Among 12 crystals that contain carbon, one with a density of 12.530 g/cm³, within 0.300 g/cm³, was sought. Each candidate was calculated in turn with PET-OMat-S in UPET 0.3.1. Each candidate's mean atomic mass was known beforehand, as listed here.

| candidate | mean atomic mass (u) |
|---|---|
| Ta3NbC4 (Pmmm) | 85 |
| TaSiC2 (P6_3mc) | 58 |
| Li2PdC2 (P-3m1) | 29 |
| Si6GeSn2C3 (Cm) | 43 |
| MgMn6InC2 (Fm-3m) | 49 |
| Si9C (Cm) | 26 |
| Zr3CN2 (P2_1/m) | 52 |
| TiTaWC3 (C2/c) | 75 |
| ZrGeSnC (P3m1) | 74 |
| TiNb2CN2 (I4/mmm) | 46 |
| Ti2VSiC4 (P3m1) | 28 |
| Si3Ge2SnC2 (Cmm2) | 47 |

Earlier results for crystals that contain carbon showed that those with a higher mean atomic mass mostly had a higher density. This guided the choice of candidates.

The search started from TiNb2CN2, which gave 6.957 g/cm³. To raise the value, a higher mean atomic mass was needed. Ta3NbC4, with a mean atomic mass of 85 u, came next and gave 12.582 g/cm³. This was the crystal that had been looked for, and the search ended after two runs.